LaSnO (P4/nmm): volume per atom controlled by share of Sn replaced by Pb

Target: a volume per atom of 24.09 Å³ ± 0.04 Å³ for LaSnO (P4/nmm). Setting varied: share of Sn replaced by Pb. Method: r2SCAN, run in the unnamed code. The accessible settings are limited to 0, 25, 50, 75 and 100 %.

Starting at 50 %, the result is 23.88 Å³. The value is below the target, but one run cannot show the direction. At 75 % the result is 24.07 Å³. The target 24.09 Å³ is met within the tolerance, and the search ends.